Which of 10 crystals of space group Cm that contain arsenic has a band gap of 1.29 eV, within 0.05 eV? We calculate the band gap with HSE06 in VASP, one candidate at a time. The crystal structures come from an earlier relaxation with r2SCAN.

The mean atomic mass of each candidate, known beforehand, appears below.

| candidate | mean atomic mass (u) |
|---|---|
| GaIn5Sb3As3 | 102.82 |
| B2SbAs | 54.58 |
| GaIn4Sb3As2 | 104.41 |
| Al2InBi2As | 110.28 |
| In2CdSnAsP3 | 78.58 |
| GaIn5As3P3 | 80.13 |
| In4SbAs3 | 100.73 |
| Al6Sb3As2P | 59.00 |
| Al6SbAs2P3 | 43.87 |
| In6As5P | 91.21 |

For crystals of space group Cm that contain arsenic, earlier results link a higher mean atomic mass to a smaller band gap in most cases. The search uses this to pick candidates.

The candidate GaIn5As3P3 goes first and gives 0.95 eV. The result stays under the target. The next candidate, B2SbAs, has a lower mean atomic mass (54.58 u) and gives 1.28 eV. The value falls within the tolerance, which makes this the crystal the search looks for.